Task: find the biaxial strain in the (100) plane at which the mean nearest-neighbour distance of HfWO5 (Pmm2) reaches 1.8848 Å, within 0.0005 Å. Calculations with PET-MAD-S 1.6 in UPET answer this. At -2, -1, 0, +1 and +2 % a run is possible, and at no other setting.

Starting at 0 % yields 1.8792 Å. The value so far is too low. Since stretching a crystal usually moves its atoms apart, the next setting is +2 %. It gives 1.8850 Å. Here the search ends, since the result is within the tolerance.